The question is which of 10 crystals with the Heusler structure that contain gold has a formation energy of -0.27 eV/atom, within 0.03 eV/atom. We calculate the formation energy for one candidate at a time, with r2SCAN in GPAW.

Earlier calculations already give the volume per atom for every candidate. These values are collected in the following table.

| candidate | volume per atom (Å³) |
|---|---|
| Ca2AuN | 18.96 |
| LuInAu2 | 20.24 |
| YInAu2 | 20.99 |
| MnAu2Sn | 18.76 |
| HfAu2Sn | 19.79 |
| TiNi2Au | 13.39 |
| MgAg2Au | 17.58 |
| Ni2AuSi | 12.65 |
| CuAu2Bi | 19.58 |
| CuAu2Sn | 17.84 |

Previous results for crystals with the Heusler structure that contain gold suggest a rule we can use here: a larger volume per atom mostly comes with a lower formation energy. We pick candidates accordingly.

For Ni2AuSi, the first candidate, the formation energy is -0.04 eV/atom.

We are above the target and go to a larger volume per atom: the calculation for TiNi2Au, with a volume per atom of 13.39 Å³, yields -0.28 eV/atom.

This value matches the target of -0.27 eV/atom, so the crystal is the one sought, and we stop here.